Problem: among 13 crystals that contain tantalum, find one with a density of states near the Fermi level within 0.040 states/eV per atom of 0.450 states/eV per atom. Method: rVV10, in VASP, calculating one candidate after another. Before these calculations, the structures were relaxed with a different method, r2SCAN. The following table gives the known mean atomic mass of each candidate.

| candidate | mean atomic mass (u) |
|---|---|
| Ti2Ta3C5 (C2/m) | 70 |
| Ta3W2 (Fmmm) | 182 |
| TaV2 (cubic Laves) | 94 |
| HfTa2Nb2Ge5 (R3m) | 109 |
| TiTaCo3Ru3 (P-4m2) | 89 |
| TaSn2 (I4/mcm) | 139 |
| TaNbCo3Ru3 (P-4m2) | 94 |
| ZrTaWN3 (P3m1) | 83 |
| TaNbRu2 (P4/mmm) | 119 |
| Ta3Nb2C5 (C2/m) | 79 |
| Sr2TaSnO6 (P4/mmm) | 57 |
| Ta3Al2C5 (C2/m) | 66 |
| Zr2TaGe2 (P4/mbm) | 102 |

Earlier calculations on crystals that contain tantalum show that the density of states near the Fermi level mostly increases with the mean atomic mass. This rule, which we apply only to crystals that contain tantalum, guides the choice.

A calculation for TaSn2 comes first and yields 0.592 states/eV per atom. Too high. We therefore choose HfTa2Nb2Ge5, whose mean atomic mass is lower (109 u), and find 0.508 states/eV per atom. The linear estimate from the last two results is a mean atomic mass of about 88 u. We take TiTaCo3Ru3, whose mean atomic mass of 89 u is nearest, and obtain 1.218 states/eV per atom. This goes against our rule of thumb: TiTaCo3Ru3 lies further from the target. Clearly the mean atomic mass does not decide everything, and the search goes on. Since the value is too high, we look for a lower mean atomic mass. Sr2TaSnO6, at 57 u, gives 0.138 states/eV per atom. From a straight line through the last two results we estimate a mean atomic mass of 66 u. The nearest candidate left is Ta3Al2C5, with 66 u, giving 0.181 states/eV per atom. This is too low, so we turn to a crystal with a higher mean atomic mass: ZrTaWN3, with 83 u. It gives 0.452 states/eV per atom. The result fits the target of 0.450 states/eV per atom, so this is the crystal we wanted. In all, the search took six runs.